The aim was to find the thickness of a film with (11-20) faces for which YScAlN3 (P3m1) has an ionisation energy of 3.374 eV, to a tolerance of 0.010 eV. Calculations were carried out with PBE in VASP. The structures were not relaxed in this step but had already been optimised with LDA. Runs are available at 4.7, 6.3, 7.9 and 9.5 Å and at no other settings.

The first run was performed at 7.9 Å and gave 3.102 eV. The result lies below the target. To establish the trend, a second point was calculated at 9.5 Å, giving 3.101 eV. As the result moved the wrong way, the next point was chosen on the opposite side, at 6.3 Å, where the value was 3.303 eV. Since the step did not go far enough, the next point was taken beyond it, at 4.7 Å, giving 3.373 eV. The result is within the tolerance, and no further runs were needed. In total the search took four runs.